Out of 8 crystals that contain sulfur, which one has a band gap of 0.5 eV, within 0.1 eV? We calculate band gap one candidate at a time with LDA in Elk 10.4.9. The geometries come from an earlier relaxation with r2SCAN.

Here's the mean atomic mass of each candidate, which we already know:

| candidate | structure | mean atomic mass (u) |
|---|---|---|
| GeS | wurtzite | 52.3 |
| ZnCd2HgS4 | Pm | 77.4 |
| In4SeS3 | Pm-3m | 79.3 |
| GeS | rock salt | 52.3 |
| Mg2InAgS4 | I-42m | 49.9 |
| KTaS3 | R3m | 63.2 |
| ZrHfS4 | R-3m | 66.3 |
| SnS2 | Fd-3m | 60.9 |

So to pick the next candidate, we lean on what earlier results show for crystals that contain sulfur: those with a higher mean atomic mass mostly have a smaller band gap.

Starting with ZrHfS4, the result is 0.0 eV. This is too low. A crystal with a lower mean atomic mass is next. This is GeS (wurtzite), with a mean atomic mass of 52.3 u. It gives 0.9 eV. From a straight line through the last two results, the target sits at about 58.5 u in mean atomic mass. Nearest of the remaining candidates is SnS2 (60.9 u), which gives 1.0 eV. So SnS2 took us further from the target, even though mean atomic mass said otherwise. Mean atomic mass is only a rough guide, and the search continues. Since the result is above the target, we pick KTaS3 with its higher mean atomic mass of 63.2 u. That gives 0.5 eV. That matches the target of 0.5 eV within the tolerance, so this crystal is the one we wanted.